The aim was to identify the isotropic strain at which ZrB2 (P6/mmm) has a volume per atom of 10.10 Å³, within 0.06 Å³. To this end, PBEsol calculations were carried out with the unnamed plane-wave code. The search is limited to the values -3, -2, -1, -0.5, 0, +0.5, +1, +2, +2.5 and +3 %, at which calculations can be performed.

A first run at +2.5 % gave 10.85 Å³. The value obtained so far was too high. Since a stretched lattice has more volume per atom, the search moved to +0.5 %, which gave 10.23 Å³.

A linear estimate from the previous two runs suggests +0.08 %. Accordingly, 0 % was chosen as the nearest available setting, yielding 10.08 Å³. Agreement within the tolerance was thereby reached after three runs, and the search was ended.